Runs with LDA in Quantum ESPRESSO search for the biaxial strain in the (001) plane that brings the volume per atom of BaTiO3 (Amm2) to 12.94 Å³, within 0.03 Å³. At 0, +1, +2 and +3 % a run is possible, and at no other setting.

A first calculation at 0 % returns 12.38 Å³. So far the result is too low, and stretching a crystal usually gives it more volume. That points to +2 %, which gives 12.75 Å³. From the last two runs, a linear estimate gives roughly +3.0 %. +3 % is the nearest setting on offer, and it yields 12.95 Å³. That is within the tolerance of the target, so the search ends.

All runs described above are listed below in the order they were made.

\begin{tabular}{lr}
\hline
strain (\%) & volume per atom (Å³) \\
\hline
0 & 12.38 \\
2 & 12.75 \\
3 & 12.95 \\
\hline
\end{tabular}